Among 11 crystals with the rock-salt structure, the search is for a crystal with a band gap of 3.1 eV, allowing 0.2 eV. Each candidate's band gap is computed in turn with HSE06 in the unnamed plane-wave code.

The mean atomic mass is already known for each candidate and is listed in the following table.

```
candidate  mean atomic mass (u)
CsH                          67
PbS                         120
PbSe                        143
PbTe                        167
KF                           29
AgI                         117
CsI                         130
BaS                          85
LaS                          85
CsBr                        106
CsCl                         84
```

Among crystals with the rock-salt structure, previous calculations indicate that a higher mean atomic mass usually goes with a smaller band gap. This trend informs which candidate to examine next.

Calculated first, PbS has a band gap of 0.9 eV. The result falls short of the target, and the search turns to a lower mean atomic mass. The choice is BaS, at 85 u, which yields 3.1 eV. This crystal is therefore the one sought, and the search ends here.